This search concerns ZnCdTe2 (R3m) and its volume per atom. The target is 32.86 Å³, with a tolerance of 0.08 Å³. The setting to vary is the pressure, and the runs use PBE in SIESTA 5.4.2. We can run calculations at the following settings only: 0, 0.5, 1 and 2 GPa.

A first calculation at 0 GPa yields 33.62 Å³. The last value was too high. It is known that pressure lowers the volume per atom. We therefore try 0.5 GPa. With this setting the result is 33.20 Å³. A straight line through the last two runs reaches the target at about 0.90 GPa. The nearest available setting is 1 GPa. It gives 32.82 Å³. This is within the tolerance of the target. The search stops here.